**A density target and a screen of crystals of space group P-43m**

Which of these 15 crystals of space group P-43m has a density of 4.92 g/cm³, give or take 0.20 g/cm³? One candidate at a time, PBE calculations in VASP answer that. The mean atomic mass is already known for every candidate, as listed below.

| candidate | mean atomic mass (u) |
|---|---|
| HfWS4 | 82 |
| SbS4 | 50 |
| Al4AsN3 | 28 |
| Sn4H | 95 |
| Zn4C | 55 |
| Sr4O3 | 57 |
| Ga4As3P | 67 |
| RuB4 | 29 |
| Hf3SnS4 | 98 |
| AlPd4 | 91 |
| ZnBe3Se4 | 51 |
| HfSi7 | 47 |
| Be4Te3S | 56 |
| HgTe | 164 |
| Mo3P4 | 59 |

Among crystals of space group P-43m, a higher mean atomic mass mostly goes with a higher density, at least in earlier results. That is a useful guide here.

The first candidate is SbS4, and its density comes out as 3.68 g/cm³.

Too low. Moving to a higher mean atomic mass, the next candidate is Ga4As3P at 67 u, giving 4.82 g/cm³.

With that, the search is over, since this crystal meets the target within tolerance.